Among 12 crystals of three elements, I looked for one with a formation energy of -2.60 eV/atom, give or take 0.10 eV/atom. Each candidate was calculated separately with SevenNet-0 in SevenNet.

Here is the mean nearest-neighbour distance for each candidate, taken from earlier calculations:

| candidate | structure | mean nearest-neighbour distance (Å) |
|---|---|---|
| AuBO2 | P3m1 | 1.6530 |
| MnNi2Pt | P2/m | 2.5649 |
| LaNbO4 | Cmmm | 2.0806 |
| Mg2SeS | P6_3mc | 2.5057 |
| Co2RhIr | R-3m | 2.5729 |
| Si3Ge4Sn | P3m1 | 2.4550 |
| Zr2TiC | P6_3/mmc | 2.4922 |
| CeGeO4 | I4_1/a | 1.8815 |
| ZnBeS2 | R-3m | 2.3949 |
| Li3IrN | Pm-3m | 2.0927 |
| YFeNi4 | P-6m2 | 2.4992 |
| ZrHfO4 | Pban | 2.0595 |

The earlier results for crystals of three elements point to a trend: a larger mean nearest-neighbour distance mostly goes along with a higher formation energy. That's what guides the choice here. I started with YFeNi4, which gives -0.27 eV/atom. Too high. Moving to a smaller mean nearest-neighbour distance, the next candidate is CeGeO4 (1.8815 Å), which gives -2.56 eV/atom. This crystal fits -2.60 eV/atom, which means the search is over after two runs.